## Finding the share of Si replaced by Sn that gives Si (diamond) the wanted volume per atom

This search looks for the share of Si replaced by Sn that gives Si (diamond) a volume per atom of 23.41 Å³, within 1.00 Å³. All runs use PBE in VASP 6.6.1. Only a fixed set of settings is available for runs, namely 0, 37.5, 62.5, 75 and 100 %.

At 62.5 %, the first calculation gives 29.98 Å³. That is too high, and from one run we cannot tell which way to go, so the second run is at 100 %. It gives 36.84 Å³. A linear estimate from the last two runs gives about 27 %. The nearest setting we can use is 37.5 %, and it gives 25.82 Å³. Right direction, but still short of the target. We continue to 0 % and get 20.44 Å³. The search ends without a match. The target of 23.41 Å³ lies between the results for 0 % and 37.5 %, which are neighbouring settings, but neither result is within the tolerance. The closest is 37.5 % with 25.82 Å³. A straight line between the two results would reach the target at about 21 %.